Target: a mean nearest-neighbour distance of 2.4869 Å for Mg2GaAgSe4 (Pmn2_1), within 0.0010 Å. Setting: biaxial strain in the (010) plane. Method: r2SCAN in VASP. The available settings are limited to 0, +1.2, +2.4 and +3.6 %.

First up is 0 %, giving 2.4785 Å. +2.4 % comes next, because the value is too low and stretching a crystal usually moves its atoms apart. This run gives 2.4962 Å.

A linear estimate from the last two runs points to about +1.1 %. The closest setting we can use is +1.2 %, and it gives 2.4873 Å. That falls within tolerance, which finishes the search in three runs.